## MgCl2 (CdI2 type): setting the minimum direct gap by number of layers

The question is which number of layers brings the minimum direct gap of MgCl2 (CdI2 type) to 7.026 eV, within 0.020 eV. Calculations with r2SCAN+D3(BJ) in VASP 6.6.1 answer it. These calculations start from structures relaxed with PBE+D3(BJ). Runs are possible only at 1, 2, 3 and 4 layers.

Run one is at 4 layers. It gives 6.585 eV. The first setting lay at the edge of the range. The resulting value was too low. The search could only continue in one direction. It continued with 3 layers. The value there is 6.683 eV.

The last step went the right way, but not far enough. The next run goes further, to 2 layers. It gives 6.856 eV. The result moved toward the target but did not reach it. A further step, to 1 layer, gives 7.025 eV. This matches the target within the tolerance. The search ends here.